Finding the biaxial strain in the (001) plane that gives InN (zinc blende) its wanted mean nearest-neighbour distance

For InN (zinc blende), we search for the biaxial strain in the (001) plane that yields a mean nearest-neighbour distance of 2.1740 Å within 0.0010 Å, running PBE calculations in GPAW. Only the settings -4.5, -3, -1.5 and 0 % enter the calculations, so the answer must come from among them.

A first run at 0 % returns 2.1818 Å. The search now has a value that is too high. Because stretching a crystal usually moves its atoms apart, it turns to -1.5 %, and this run produces 2.1741 Å. With this result inside the tolerance, the search concludes.